### Screening crystals of four elements for a target maximum zone-centre phonon frequency without LO shift

We screen 11 crystals of four elements for a maximum zone-centre phonon frequency without LO shift of 398.89 cm⁻¹, within 20.00 cm⁻¹, calculating one candidate after another with MACE-MPA-0 in MACE 0.3.16. From earlier calculations, the candidates have the following mean nearest-neighbour distances.

```
candidate    structure  mean nearest-neighbour distance (Å)
Li6AgBiO6         R-3m                               2.0332
Cr2FeSnC        P4/mmm                               2.1149
TiCo3Pt3Mo       P-4m2                               2.6449
Sr3NbGaO7         I4mm                               2.1107
Li4GaIn2Bi        R-3m                               2.8787
Al2Ga4As5N        P3m1                               2.3477
Mg2Co3Pt3C2      P-4m2                               2.1204
Ti2V2CN             Pm                               2.0190
ZnCoRuGe         F-43m                               2.5639
CuSeCN          P6_3mc                               1.5223
TiCuAgRu          P4mm                               2.6135
```

In crystals of four elements, earlier results link a larger mean nearest-neighbour distance mostly to a lower maximum zone-centre phonon frequency without LO shift. This trend guides which candidate comes next.

1. The maximum zone-centre phonon frequency without LO shift of Mg2Co3Pt3C2, the first candidate, comes out as 577.49 cm⁻¹.
2. This is too high, so a crystal with a larger mean nearest-neighbour distance is next: ZnCoRuGe, at 2.5639 Å. It gives 204.62 cm⁻¹.
3. A straight line through the last two results puts the target at a mean nearest-neighbour distance of about 2.3328 Å. Of those left, Al2Ga4As5N comes nearest (2.3477 Å) and gives 523.93 cm⁻¹.

Of the values computed in three runs, the one for Al2Ga4As5N (523.93 cm⁻¹) came closest. By those results and the search rule, the wanted crystal should have a mean nearest-neighbour distance between 2.3477 Å and 2.5639 Å. No untried candidate falls there, so the search ends without a result.